This memo records a search for the share of In replaced by Ga at which AlIn4As3P2 (Cm) reaches a band gap of 0.793 eV, give or take 0.030 eV. All runs use r2SCAN in VASP 6.6.1. For this check, calculations are possible at 0, 25, 50, 75 and 100 % only, and I cannot add intermediate settings.

My first setting was 50 %, which gives 1.049 eV. That is too high, and one run does not tell me which direction to go, so I tried 75 % next. It gives 1.395 eV. The straight line through the last two results meets the target at about 32 %. At 25 %, the closest setting, the result is 0.873 eV. The direction was right, but the step was too short. The next run is at 0 %, with 0.797 eV. That is within tolerance, so I stopped there.